**Finding the biaxial strain in the (100) plane at which NaLaTi2O6 (I-42m) has the desired strain normal to the plane**

For NaLaTi2O6 (I-42m), the biaxial strain in the (100) plane is sought at which the strain normal to the plane equals 1.3 % to within 0.2 %. The calculations use PBE in GPAW. The runs are restricted to the settings -2.4, -1.2, +1.2 and +2.4 %. Intermediate values cannot be computed.

The initial run at +2.4 % gives a value of -1.8 %. As a crystal that is stretched in a plane usually gets thinner across it, and the present result is too low, the setting -1.2 % lies on the appropriate side. Its run gives 0.9 %. The direction was correct but the distance insufficient, so -2.4 % is tried next. It yields 1.9 %. Since -2.4 % and -1.2 % are neighbours among the available settings and bracket the target of 1.3 % without either meeting the tolerance, no suitable setting exists. The better of the pair is -1.2 %, which gives 0.9 %. A linear fit between the two results puts the crossing at about -1.7 %.

The runs described above are tabulated here in chronological order.

```
strain (%)  normal strain (%)
2.4                      -1.8
-1.2                      0.9
-2.4                      1.9
```